The volume per atom is to be calculated with rev-vdW-DF2 in CP2K 2026.2, one crystal at a time, until one of 11 crystals that contain gallium is found with a value of 23.6 Å³, within 0.5 Å³.

The table gives the known mean atomic mass of all candidates.

\begin{tabular}{lr}
\hline
candidate & mean atomic mass (u) \\
\hline
GaInN2 (I-42d) & 53.1 \\
GaInAs2 (P-4m2) & 83.6 \\
GaInSbAs (Pmm2) & 95.3 \\
Ga3CuAs2Se2 (P-4m2) & 72.6 \\
GaBP2 (R3m) & 35.6 \\
Ga2InAsP2 (P3m1) & 65.2 \\
Ga3AuAs2Se2 (P-4m2) & 89.2 \\
Ga3SbAs2 (Imm2) & 80.1 \\
LiGaSeS (I2\_12\_12\_1) & 46.9 \\
LuGaO3 (R3m) & 58.5 \\
GaIn2 (P-62m) & 99.8 \\
\hline
\end{tabular}

In earlier results for crystals that contain gallium, those with a higher mean atomic mass mostly also had a larger volume per atom. This trend is used to decide which candidate to try next.

Ga3AuAs2Se2 is calculated first, and its volume per atom is 24.7 Å³.

The value is too high. We move to a lower mean atomic mass and take Ga3SbAs2 (80.1 u), which gives 25.9 Å³.

With Ga3SbAs2 the value moved away from the target, contrary to the rule of thumb. The mean atomic mass evidently does not decide everything, and the search goes on. Because the last result exceeds the target, Ga3CuAs2Se2 is taken next for its lower mean atomic mass of 72.6 u. Its result is 23.3 Å³.

That is within the tolerance, so this is the crystal the search was meant to find.